Question: at which biaxial strain in the (0001) plane does the density of ZnHgTeS (P3m1) reach 6.134 g/cm³, within 0.010 g/cm³? Calculations with PET-OMat-S in UPET are used to answer it. The settings at which a run can be performed are -0.75, 0, +0.75 and +1.5 %, and no intermediate values are available.

Run 1 is made at 0 %. Result: 6.259 g/cm³. +1.5 % is chosen next because the value so far is too high and stretching a crystal usually lowers its density. It gives 6.131 g/cm³. This is within the tolerance of the target, and the search stops after two runs.